The aim of this numerical experiment is to find, among 15 mercury-doped crystals, one whose substitution energy is 1.9 eV within 0.3 eV. The substitution energy is calculated with PBEsol in VASP, one candidate at a time. The starting point is the distance to the site's neighbours of the candidates, taken from earlier calculations and given in the following table.

| candidate | crystal structure | defect | mean distance to neighbours (Å) |
|---|---|---|---|
| AlSb | Pa-3 | Hg-doped, cell of 32 atoms | 2.81 |
| Sc3Al2GaN6 | Cm | Hg-doped, cell of 24 atoms | 2.24 |
| InAlN2 | I-42d | Hg-doped, cell of 40 atoms | 2.23 |
| Cs2InAgCl6 | Fm-3m | Hg-doped, cell of 40 atoms | 2.70 |
| Ag2O | CdI2 type | Hg-doped, cell of 27 atoms | 2.33 |
| NaInSe2 | R-3m | Hg-doped, cell of 28 atoms | 2.81 |
| AlGa2As2P | I-4m2 | Hg-doped, cell of 30 atoms | 2.57 |
| AlIn2N3 | P3m1 | Hg-doped, cell of 24 atoms | 2.29 |
| Na3AgO | Pm-3m | Hg-doped, cell of 35 atoms | 3.33 |
| Al3Ga | Cmmm | Hg-doped, cell of 32 atoms | 2.91 |
| Ga6Sb5As | Pmm2 | Hg-doped, cell of 24 atoms | 2.73 |
| Mg2Cd3Te5 | R3m | Hg-doped, cell of 30 atoms | 2.82 |
| InAg5 | Pmm2 | Hg-doped, cell of 24 atoms | 2.97 |
| Li9Al4 | C2/m | Hg-doped, cell of 26 atoms | 2.93 |
| Li2GaIr | F-43m | Hg-doped, cell of 32 atoms | 2.67 |

The choice of candidate follows a trend seen in earlier results for mercury-doped crystals: where the distance to the site's neighbours is larger, the substitution energy is mostly lower.

1. The search starts with Hg-doped InAlN2, whose substitution energy is calculated to be 6.7 eV.
2. The result is above the target, so we continue with Hg-doped AlSb, a candidate with a larger distance to the site's neighbours (2.81 Å), and obtain 0.4 eV.
3. The straight line through the last two results hits the target near 2.67 Å in distance to the site's neighbours. Of the crystals left, Hg-doped Li2GaIr is nearest, with 2.67 Å. It comes out at 1.4 eV.
4. By a straight line through the last two results, the target lies near a distance to the site's neighbours of 2.60 Å. Hg-doped AlGa2As2P comes closest among the rest (2.57 Å) and gives 1.9 eV.

With this value inside the tolerance, the crystal sought has been found, and the search ends after four runs.